# Adjustment of biaxial strain in the (0001) plane to reach a specified strain normal to the plane for Si5Sn (P3m1)

This search addresses the biaxial strain in the (0001) plane at which Si5Sn (P3m1) attains a strain normal to the plane of −0.67 % (tolerance 0.10 %), using UPET at the PET-OMAD-S level. Runs could be performed at -2.4, -1.2, +1.2 and +2.4 % only.

The first run, at −1.2 %, gives 0.72 %. The value obtained so far was too high. Since a crystal that is stretched in a plane usually gets thinner across it, the search was moved to +1.2 %, where −0.69 % was obtained. The tolerance is therefore satisfied, and the search was completed after two runs.